For Sc5In2N7 (I4/mmm), the aim is a mean nearest-neighbour distance of 2.2039 Å, within 0.0010 Å, and the quantity to be varied is the pressure. The calculations were carried out at the PBEsol level in SIESTA 5.4.2. Calculations are, however, available only at 0, 3, 6 and 9 GPa, so the answer must be drawn from these settings alone.

Starting at 3 GPa, one obtains 2.2215 Å.

It is known that pressure usually brings the atoms closer together. As the result obtained so far is too high, the search moves accordingly to 9 GPa, where the value is 2.2035 Å. As this is within the tolerance of the target, the search is complete, having required two runs in all.